Target for BiF3 (Pnma): a band gap of 4.57 eV, within 0.01 eV. I vary the biaxial strain in the (001) plane and calculate each setting with PBE in VASP. The settings available to me are -4.5, -3, -1.5 and 0 %, and no others.

I start at 0 %, which gives 4.62 eV. My first run was at one end of the range of settings, and its value came out too high. That leaves only settings on one side, so I ran -3 % next. It gives 4.57 eV. The result matches the target of 4.57 eV closely enough, so I end the search.